## The formation energy of crystals that contain silicon: a screening for a specified value

The question is which of 12 crystals that contain silicon has a formation energy of −2.760 eV/atom, within 0.100 eV/atom. The formation energy is calculated for one candidate at a time with PBE+D3(BJ) in Quantum ESPRESSO.

The following table gives, for each candidate, the mean nearest-neighbour distance taken from earlier calculations.

```
candidate  structure  mean nearest-neighbour distance (Å)
SiPCl           Ima2                               2.2017
In2CdSiO6      P-6m2                               1.9452
CaSi2Ge2       P-3m1                               2.5838
Al6SiGe        P-6m2                               2.7894
ZnSiN2           R3m                               1.7785
Si3GeO8         Cmmm                               1.7851
GeSiC2         I-42d                               1.9090
CdCu2SiO4      P-3m1                               2.0006
BaSiN2          P3m1                               1.9261
Hg6Si2O7        C2/m                               1.8502
SiPBr           Ima2                               2.2609
SiO2           I-4m2                               1.6232
```

The choice of the next candidate is guided by earlier results for crystals that contain silicon, in which a larger mean nearest-neighbour distance is mostly accompanied by a higher formation energy.

The first crystal taken up is Hg6Si2O7, and its formation energy is found to be −1.275 eV/atom.

To bring the result down, a candidate with a smaller mean nearest-neighbour distance is needed. The next calculation is for SiO2, with a mean nearest-neighbour distance of 1.6232 Å, and gives −2.727 eV/atom.

This lies within the tolerance, and the crystal is accordingly the one being looked for.